Calculations with LDA in VASP 6.6.1 serve to locate the thickness of a film with (110) faces at which ThSiO4 (I4_1/amd) reaches an electron affinity of 3.381 eV, within 0.010 eV. Relaxation of the crystal structures had been done beforehand with r2SCAN. Runs are possible at 5, 7.6, 10.1 and 12.6 Å only, so the answer has to be one of these settings.

At 12.6 Å, the first run yields 3.148 eV.

Starting at the edge of the range produced a result that was too low. The search therefore continues on the one remaining side with 10.1 Å, for which the calculation gives 3.187 eV.

The direction was right, the distance not. At 5 Å, further on, the result is 3.381 eV.

With this value inside the tolerance, the search stops after three runs.

Below, the runs are collected in the order in which they were performed.

| thickness (Å) | electron affinity (eV) |
|---|---|
| 12.6 | 3.148 |
| 10.1 | 3.187 |
| 5 | 3.381 |